Matching a wanted volume per atom across crystals that contain barium

Calculations with PET-OMAD-S in UPET, one candidate at a time, look for a volume per atom of 12.78 Å³ within 0.80 Å³ among 10 crystals that contain barium. Each candidate with its mean atomic mass, known beforehand:

| candidate | mean atomic mass (u) |
|---|---|
| Ba2TiTaO6 (Fm-3m) | 59.9 |
| BaSb2O6 (P-31m) | 53.0 |
| BaC2 (I4/mmm) | 53.8 |
| BaSrTe2 (P4/mmm) | 120.0 |
| BaSe3 (P-42_1m) | 93.6 |
| Ba2SrTi3O9 (Amm2) | 43.3 |
| BaB6 (Pm-3m) | 28.9 |
| Ba3Pd6Sb2AsP3 (Cm) | 97.5 |
| Ba2Cl3F (Pn-3m) | 66.7 |
| BaIn2 (Imma) | 122.3 |

Earlier results for crystals that contain barium show that a higher mean atomic mass mostly goes with a larger volume per atom. This guides the choice of candidates.

Candidate 1 is BaSrTe2, with a volume per atom of 39.21 Å³.

Above the target, so a lower mean atomic mass is tried next. BaB6, at 28.9 u, gives 10.94 Å³.

A straight line through the last two results gives a mean atomic mass of about 34.8 u. The nearest candidate left, Ba2SrTi3O9 with 43.3 u, gives 12.43 Å³.

This crystal is the one looked for, and the search ends here.